## Locating a target in-plane stress for Si5Ge4Sn (R3m) by scanning the biaxial strain in the (0001) plane

For Si5Ge4Sn (R3m), the biaxial strain in the (0001) plane giving an in-plane stress of -1.21 GPa within 0.20 GPa is sought through PET-OMAD-S calculations in UPET 0.3.1. We considered exclusively the values -1.6, -0.8, +0.8 and +1.6 %.

We start at +0.8 % and obtain 1.19 GPa. Because more stretching needs more tensile stress, a result that is too high points to -0.8 % as the next setting. This run gives -1.22 GPa. This lies within the tolerance of the target, so the search ends after two runs. Between the runs, interpolation puts exactly -1.21 GPa at approximately -0.793 %.